### Finding the biaxial strain in the (001) plane that gives Mg3Br4F2 (I4/mmm) a target band gap

At what biaxial strain in the (001) plane does the band gap of Mg3Br4F2 (I4/mmm) reach 6.83 eV, within 0.01 eV? We answer this with GLLB-SC calculations in GPAW. The crystal structures had been relaxed beforehand with PBEsol. Only -1.2, 0, +1.2 and +2.4 % can be used as settings for the runs.

Starting at +2.4 %, we obtain 6.65 eV. Starting from an extreme setting gave a value below the target. That leaves only the settings on one side, and +1.2 % comes next, at 6.72 eV. A straight line through the last two runs reaches the target at about -0.7 %. The nearest available setting is -1.2 %, which gives 6.83 eV. That is within the tolerance of the target, so the search stops here.